**Searching crystals that contain hafnium for a target band gap**

This part of the data set looks for a crystal among 12 crystals that contain hafnium whose band gap is 3.315 eV, to within 0.200 eV. Candidates are calculated one after the other with LAK in VASP. The geometries come from an earlier relaxation with LDA and were kept as they were for the present calculations. The following table lists the candidates together with their mean atomic masses, which were available beforehand.

```
candidate	structure	mean atomic mass (u)
HfSi2N4	Pm	41.5
HfSiGePbO8	P-1	51.2
Hf3Ge3N8	C2	61.8
HfTa2NbO8	Cmm2	63.4
Hf2SiGe3N8	C2	51.1
ZrHfO4	I-42m	55.6
ZrHfCN	R3m	73.9
Sr2HfSnO6	P4/mmm	56.8
Hf3TiO8	Pmmm	59.3
HfSi	Cmmm	103.3
Hf5TaSi2C4	P-3m1	98.1
Hf3TiO8	Immm	59.3
```

For crystals that contain hafnium, earlier results show that the mean atomic mass and the band gap mostly move in opposite directions, with a higher mean atomic mass usually meaning a smaller band gap. This pattern guided which candidates were tried.

The first candidate is ZrHfCN, which gives 0.000 eV. The value falls short, so HfSi2N4 is calculated next, as its mean atomic mass of 41.5 u is lower. This gives 3.118 eV. That result matches the target of 3.315 eV, so this crystal is the one that was sought.